I looked for a volume per atom of 12.33 Å³, within 0.50 Å³, among 12 crystals of four elements. Each candidate was calculated in turn, using PBEsol in the unnamed plane-wave code.

The table lists the mean atomic mass of each candidate. These values were known beforehand.

```
candidate    structure  mean atomic mass (u)
Ba2TaBiO6         C2/m                    76
La4Ag3AuSb8      P-42m                   128
Ga2In2As3P        Cmm2                    78
HgC2S2N2          C2/m                    45
InMoSbO6      P2_12_12                    48
Rb2ScAgCl6       Fm-3m                    54
BaSr3Ti4O12      Im-3m                    39
EuMnSbF         P4/nmm                    87
BaMgSbF         P4/nmm                    76
Cs2AlTlH6        Fm-3m                    50
K4TaNb3O12        Cmmm                    40
Rb2LiTlF6        Fm-3m                    50
```

The choice follows a trend seen for crystals of four elements: where the mean atomic mass is higher, the volume per atom is mostly larger too.

The first candidate was EuMnSbF. Its volume per atom came out at 18.52 Å³. The result was above the target. So I went to a lower mean atomic mass and chose Cs2AlTlH6 (50 u). That gave 16.40 Å³. Too high. Next was BaSr3Ti4O12, with a lower mean atomic mass of 39 u. The result was 11.97 Å³. This one fits, so I stopped here.